The aim here is to find the pressure at which the maximum zone-centre phonon frequency without LO shift of SiO2 (P3_121) reaches 1124.37 cm⁻¹ within 0.90 cm⁻¹, using PBEsol calculations in VASP. Runs are available at 0, 2, 4 and 8 GPa and at no other settings, which means the setting in question can only be one of these.

The search begins at 4 GPa, where the result is 1125.96 cm⁻¹. This is too high, and since one run alone does not show which way to go, a second run is made at 8 GPa, giving 1121.52 cm⁻¹. No available setting met the tolerance. The target 1124.37 cm⁻¹ lies between the results for 4 GPa and 8 GPa, which are neighbours among the settings, but neither came close enough. The nearer of the two is 4 GPa, at 1125.96 cm⁻¹, and a straight line between the two results reaches the target at about 5.4 GPa.